This search looks for a crystal with a bulk modulus of 109.20 GPa, within 7.00 GPa, among 12 crystals of space group Pm-3m. The bulk modulus is calculated with PBEsol in VASP 6.6.1, one candidate at a time. The following table lists the volume per atom of each candidate. These values come from earlier calculations.

\begin{tabular}{lr}
\hline
candidate & volume per atom (Å³) \\
\hline
Pt4Se3S & 17.16 \\
Ti3NbC4 & 10.21 \\
Ge4Te3Se & 24.74 \\
Al4PN3 & 10.40 \\
SrCa3O4 & 14.54 \\
Cs3RbF4 & 25.49 \\
KAg3Cl4 & 22.12 \\
Sc4BiSb3 & 24.94 \\
Cs3RbH4 & 29.74 \\
Ca3AsI3 & 33.18 \\
Rb4Br3Cl & 38.96 \\
KLi3Br4 & 25.02 \\
\hline
\end{tabular}

For crystals of space group Pm-3m, earlier results show a trend. Where the volume per atom is larger, the bulk modulus is mostly lower. The choice of candidates follows this trend.

The first candidate is Ti3NbC4. Its bulk modulus comes out as 282.40 GPa. The value is too high. Cs3RbH4 is calculated next, because its volume per atom of 29.74 Å³ is larger. The result is 10.70 GPa. Fitting a straight line to the last two results gives a volume per atom of about 22.66 Å³. Of the candidates left, KAg3Cl4 is closest, with 22.12 Å³. It yields 42.77 GPa. The result lies below the target. The search moves to a smaller volume per atom. The next candidate is SrCa3O4, with 14.54 Å³. It yields 108.73 GPa. SrCa3O4 gives 108.73 GPa. This meets the target of 109.20 GPa. The search took four runs.